**A search of crystals that contain scandium for a specified formation energy**

Among 16 crystals that contain scandium, we look for a formation energy of -2.084 eV/atom, within 0.080 eV/atom, by computing one candidate at a time with LDA in CP2K 2026.2.

We list the mean nearest-neighbour distance of all candidates, taken from earlier calculations, in the table below.

| candidate | structure | mean nearest-neighbour distance (Å) |
|---|---|---|
| ScAlTe3 | P3m1 | 2.726 |
| Y6ScInN8 | C2/m | 2.346 |
| YSc4N5 | R-3m | 2.246 |
| ScGa2InO6 | P-3m1 | 1.967 |
| ScIn2BiP2 | P-6m2 | 2.680 |
| Sc3InB2N6 | C2 | 1.720 |
| Sc3AlC | Pm-3m | 2.396 |
| Sc4Te3Se3 | Cm | 2.750 |
| ScSbTe3 | P3m1 | 2.815 |
| YScAl2N4 | Cm | 2.053 |
| CuScO2 | P4/mmm | 2.007 |
| YScAl2O6 | P-3m1 | 1.899 |
| Sc3In2N5 | R-3m | 2.236 |
| Sc2InN3 | P-3m1 | 2.230 |
| YSc2N3 | I4/mmm | 2.195 |
| Sc4As3P | Pm-3m | 2.661 |

We select candidates using earlier results for crystals that contain scandium, in which a larger mean nearest-neighbour distance mostly accompanies a higher formation energy.

We start with ScSbTe3 and obtain a formation energy of -0.493 eV/atom. The value exceeds the target. We therefore choose Sc2InN3, whose mean nearest-neighbour distance is smaller at 2.230 Å, and obtain -1.582 eV/atom. A linear estimate from the last two results places the target near a mean nearest-neighbour distance of 1.960 Å. The nearest remaining candidate, ScGa2InO6 with 1.967 Å, yields -2.505 eV/atom. From a straight line through the two most recent results, the target corresponds to a mean nearest-neighbour distance of about 2.087 Å. The closest remaining crystal is YScAl2N4 (2.053 Å), with a result of -1.754 eV/atom. A straight line through the last two results puts the target at a mean nearest-neighbour distance of about 2.015 Å. Of the remaining candidates, CuScO2 comes closest (2.007 Å) and gives -2.137 eV/atom. The value matches the target of -2.084 eV/atom within the tolerance, so this crystal ends the search after five runs.